## On the isotropic strain at which BaTiO3 (cubic perovskite) attains a set band gap

The isotropic strain is to be found at which BaTiO3 (cubic perovskite) has a band gap of 1.99 eV, within 0.02 eV. Calculations are done with PBE in the unnamed plane-wave code. The available settings are limited to -3.81, -2.03, 0 and +1.47 %.

First, 0 % is tried, giving 1.79 eV. This is too low. With one run, the direction is not yet known, so a second run is made at +1.47 %, giving 1.69 eV. The direction was wrong. A run on the other side, at -2.03 %, gives 1.92 eV. A straight line through the two latest results meets the target at about -3.1 %. The setting -3.81 % is taken as nearest and gives 2.00 eV. The target is reached within the tolerance, and the search is stopped.